Among 15 crystals that contain hafnium, we look for one with a volume per atom of 16.73 Å³, to within 0.80 Å³. Candidates are calculated one after another with PBE in VASP 6.6.1. The mean atomic mass is already known for each candidate and is listed below.

```
candidate	structure	mean atomic mass (u)
Hf2H3	Pm-3m	72.0
Hf3AlN4	I4/mmm	77.3
La2Hf2O	P-3m1	130.2
Hf2TaN2	P-3m1	113.2
ScHf2O2	P4mm	86.8
LaHfSb3	cubic perovskite	136.5
Hf3Ge	P6_3/mmc	152.0
Y2HfF	Cmmm	93.8
HfSnSe4	P4/mmm	102.2
Hf2H5	Immm	51.7
HfSi2B4	P-42m	39.7
Hf5S3	P6/mmm	123.6
HfTi2Ge3	P4/mmm	82.0
Hf4H3	P6/mmm	102.4
Hf2F3	P-3m1	82.8
```

Among crystals that contain hafnium, a higher mean atomic mass has mostly gone with a larger volume per atom in earlier results. The search uses this as a guide.

The search begins with Hf2F3, which gives 14.24 Å³. The value is below the target. The next candidate, Y2HfF, has a higher mean atomic mass of 93.8 u and yields 22.67 Å³. Fitting a straight line to the last two results gives a mean atomic mass of roughly 86.0 u. Of those left, ScHf2O2 (86.8 u) is nearest, and its value is 17.18 Å³. This crystal meets the target 16.73 Å³ within the tolerance, so it is the one sought. The search ends after three runs.